Goal: a minimum direct gap of 0.31 eV, within 0.03 eV, among 14 films that contain bismuth. The minimum direct gap comes from PBE calculations in GPAW 26.7.0, one candidate at a time.

The following table shows the mean nearest-neighbour distance of the candidates, as obtained in earlier calculations.

| candidate | crystal structure | film | mean nearest-neighbour distance (Å) |
|---|---|---|---|
| GaInBiI(10-10) | P6_3mc | 13.2 Å | 2.9612 |
| CdBiS2Br(100) | C2/m | 13.3 Å | 2.6099 |
| ZnBi(001) | Pbca | 4.2 Å | 2.6497 |
| Ga2InBiAs2(11-20) | P3m1 | 8.6 Å | 2.5912 |
| NaBiTeSe(11-20) | R3m | 6.5 Å | 2.8711 |
| Li3YBi2(10-10) | P-3m1 | 8.1 Å | 2.8743 |
| Ga2BiSb(110) | I-42d | 4.5 Å | 2.6797 |
| BaLiBi(10-10) | P-62m | 7.3 Å | 3.2012 |
| Bi2TeO2(101) | I4/mmm | 7.7 Å | 2.3630 |
| Rb3Bi(0001) | P6_3/mmc | 5.8 Å | 3.8681 |
| AlGa3Bi2As2(010) | Cm | 4.3 Å | 2.5283 |
| Ba2AgAuBi2(11-20) | P-6m2 | 5.0 Å | 2.9622 |
| NaBiS2(100) | Fdd2 | 10.2 Å | 2.6831 |
| Bi2Se3(001) | Pnma | 22.9 Å | 2.7696 |

Earlier results for films that contain bismuth show that those with a larger mean nearest-neighbour distance mostly have a smaller minimum direct gap. This guides the choice of the next candidate.

First candidate: Ga2BiSb(110), with a minimum direct gap of 1.16 eV. That is too high, so the next candidate should have a larger mean nearest-neighbour distance: Rb3Bi(0001), with 3.8681 Å. It gives 0.29 eV. So this is the crystal that fits the target of 0.31 eV. The search ends after two runs.